**Search among films that contain selenium for a target ionisation energy**

To identify which of 13 films that contain selenium reaches an ionisation energy of 6.15 eV, within 0.07 eV, the candidates are calculated in turn with LDA in VASP. For each candidate, the band gap from earlier calculations is shown in the table.

```
candidate        crystal structure                     film  band gap (eV)
Mg2SeS(11-20)                  R3m                   18.2 Å            2.8
Pb2SeS(11-20)                  R3m                    4.2 Å            1.5
Si5Se2O8(001)                    –   9 Å, Se at the surface            2.2
Cd3Se2S(10-10)                   –   11 Å, S at the surface            1.2
MgHgSe2(11-20)                P3m1                    4.3 Å            2.1
Sb4Te3Se3(010)                  Cm                    4.1 Å            1.2
TlBiTeSe(11-20)                R3m                    8.7 Å            0.7
Mg4Se3S(11-20)                 R3m                    8.2 Å            2.8
K2Se3(110)                  Cmc2_1                   12.0 Å            0.9
Zn2TeSe(11-20)                P3m1                    8.2 Å            1.9
Pb3TeSeS(11-20)               P3m1                    8.6 Å            0.9
Cd3TeSe2(10-10)                  –  11 Å, Te at the surface            0.7
ZnSe(110)              zinc blende                    9.8 Å            1.8
```

The choice is guided by earlier results for films that contain selenium, in which those with a larger band gap mostly have a higher ionisation energy. The search starts with Mg4Se3S(11-20), giving 6.48 eV. This is too high, so a crystal with a smaller band gap is taken next: Si5Se2O8(001), with 2.2 eV. It gives 6.65 eV. With Si5Se2O8(001), the search moves away from the target despite the rule of thumb, indicating that the band gap is not all that counts. Further candidates are considered. As the value is too high, ZnSe(110) is calculated next, its band gap being smaller at 1.8 eV. The result is 5.81 eV. The value lies below the target. The next candidate, MgHgSe2(11-20), has a larger band gap (2.1 eV) and yields 6.11 eV. The target value of 6.15 eV is reached with this crystal, after four runs in total.